Progress on adjusting biaxial strain in its plane to bring the band gap of WMoS4 (single layer) to a target value

At which biaxial strain in its plane does WMoS4 (single layer) reach a band gap of 2.953 eV, within 0.020 eV? We settle this with PBE0@PBE calculations done in GPAW. The crystal structures were relaxed beforehand with r2SCAN, a different method from the one used for these values. We can run the calculation at -1, -0.5, 0, +0.5 and +1 %, but not at settings between these values.

The search begins at +0.5 %, with a result of 2.823 eV. The result falls short of the target, but one run alone cannot show which way to move. We therefore ran +1 %, which gives 2.692 eV. A straight line through the last two runs reaches the target at about 0.00 %. The nearest setting available is 0 %, and it gives 2.958 eV. This result is inside the tolerance, so the search is complete.